### Search over share of Ge replaced by Si for a target mean nearest-neighbour distance of Ge2CSO (Cc)

Calculations with MACE-MPA-0 in MACE 0.3.16 were used to find at which share of Ge replaced by Si the mean nearest-neighbour distance of Ge2CSO (Cc) came to 1.825 Å, within 0.006 Å. Runs were possible only at 0, 25, 50, 75 and 100 %.

A first run was made at 100 %, giving 1.790 Å. The value from the first run, made at the edge of the available settings, was too low. This left settings on one side only. 75 % came next and gave 1.808 Å. A straight line through the last two runs reached the target at about 51 %. The nearest available setting was 50 %, which gave 1.825 Å. That value was close enough to 1.825 Å, and the search stopped there, having taken three runs.